### Searching over share of Ga replaced by In for a target mean nearest-neighbour distance in Al2Ga3P5 (Cm)

Our question: at what share of Ga replaced by In does the mean nearest-neighbour distance of Al2Ga3P5 (Cm) reach 2.397 Å, within 0.005 Å? We answer it with MACE-MPA-0+D3(BJ) calculations in MACE. The available settings are 0, 33.3, 66.7, 83.3 and 100 %. No values in between can be computed here.

First try: 33.3 %. This gives 2.375 Å. The result lies below the target. One run gives no direction, so we test 0 %. That gives 2.355 Å. From a straight line through the last two results, we expect the target near 70 %. The nearest setting on offer is 66.7 %. There we get 2.396 Å. That is within the tolerance, so the search ends.